At which biaxial strain in the (001) plane does the volume per atom of Na3SbSe4 (I-43m) equal 27.242 Å³, within 0.030 Å³? PET-OMat-S calculations in UPET are used to answer this. Runs are available at 0, +0.5, +1 and +1.5 % and at no intermediate or further settings.

The first calculation is done at 0 % and gives 27.013 Å³. It is known that stretching a crystal usually gives it more volume. With the current value too low, this points to +1 % as the next setting. The run gave 27.330 Å³.

A linear estimate from the last two results gives about +0.72 %. The closest setting that can be used is +0.5 %, and it gives 27.171 Å³. The results for the neighbouring settings +0.5 % and +1 % enclose 27.242 Å³, but both miss it by more than the tolerance. The search therefore finds no suitable setting. The closest value is 27.171 Å³ for +0.5 %, and a straight line between the two results gives about +0.72 %.